Goal: find which of 12 crystals that contain molybdenum has a maximum zone-centre phonon frequency without LO shift of 241.7 cm⁻¹, within 20.0 cm⁻¹. We calculate the maximum zone-centre phonon frequency without LO shift one candidate at a time with PET-OMat-S in UPET. Earlier calculations supply the volume per atom of the candidates. They appear in the following table.

\begin{tabular}{lrr}
\hline
candidate & structure & volume per atom (Å³) \\
\hline
VMoSi2 & Cmmm & 13.74 \\
Al2MoB2 & Imm2 & 12.64 \\
VMoN2 & P-3m1 & 9.39 \\
TaNbMo & P3m1 & 17.37 \\
WMo3 & P2/m & 15.89 \\
Ga3Mo2 & P4/m & 15.54 \\
Nb5MoN6 & P-6m2 & 10.78 \\
NbMo & Cmm2 & 16.96 \\
Cr2Mo4CN & P-3m1 & 12.78 \\
ZrWMoC2 & R3m & 12.90 \\
WMoSi4 & Cmmm & 13.63 \\
WMo3N4 & P3m1 & 10.14 \\
\hline
\end{tabular}

The choice follows a trend from earlier results: in crystals that contain molybdenum, the volume per atom and maximum zone-centre phonon frequency without LO shift mostly move in opposite directions, so a larger volume per atom points to a lower maximum zone-centre phonon frequency without LO shift.

Starting candidate ZrWMoC2. Result: 600.3 cm⁻¹. We need a lower value and turn to TaNbMo, with a larger volume per atom of 17.37 Å³. It returns 201.9 cm⁻¹. We fit a straight line to the last two results and find a volume per atom of about 16.92 Å³. Among the rest, NbMo (16.96 Å³) is nearest. It gives 235.1 cm⁻¹. This crystal is the one the search looks for, so it stops here.